The task is to pick out, from 12 crystals that contain aluminium, a crystal whose maximum zone-centre phonon frequency without LO shift is 726.61 cm⁻¹ within 10.00 cm⁻¹. Candidates are run one after another with LDA in the unnamed code. From previous calculations, the mean nearest-neighbour distance of each candidate is as follows.

| candidate | mean nearest-neighbour distance (Å) |
|---|---|
| Al3Co (P4/mmm) | 2.49 |
| Al2CoNi (P4/mmm) | 2.43 |
| Al2CuRu (Cmmm) | 2.50 |
| AlN (wurtzite) | 1.88 |
| AlCuS2 (P6_3/mmc) | 2.17 |
| ScAlO3 (R-3) | 1.90 |
| Y2ScAlN4 (R-3m) | 2.24 |
| NbAlSiGeO8 (I-4m2) | 1.72 |
| Al2InBAs4 (R3m) | 2.32 |
| Al2InP3 (P3m1) | 2.37 |
| ScAlN2 (P3m1) | 1.92 |
| ScAlN2 (R-3m) | 2.09 |

Within crystals that contain aluminium, earlier results suggest that a larger mean nearest-neighbour distance mostly means a lower maximum zone-centre phonon frequency without LO shift. Candidates picked with that in mind. Began with ScAlN2 (R-3m) and got 698.56 cm⁻¹. That is below the target. Moved to a smaller mean nearest-neighbour distance with ScAlN2 (P3m1), at 1.92 Å. Result: 671.96 cm⁻¹. The result for ScAlN2 (P3m1) runs counter to the rule and away from the target, which shows the mean nearest-neighbour distance is not all that matters. The search goes on. Going to a smaller mean nearest-neighbour distance because the value is too low: AlN, mean nearest-neighbour distance 1.88 Å, result 730.33 cm⁻¹. Match found: this is the crystal that was looked for. Search closed.